This search finds the biaxial strain in the (100) plane for which BPO4 (I-4) reaches a volume per atom of 11.082 Å³, with a tolerance of 0.030 Å³. Runs use PBEsol in Quantum ESPRESSO 7.5. The answer must come from runs at 0, +1, +2 and +3 %, since these are the only settings that can be computed.

Starting at +3 % gives 11.304 Å³. The current value is too high, and stretching a crystal usually gives it more volume. The search therefore moves to +1 %. The result there is 10.865 Å³. A linear estimate from the last two runs puts the target at about +2.0 %. The run at +2 %, the closest setting, gives 11.082 Å³. That meets the target within the tolerance. The search stops here after three runs.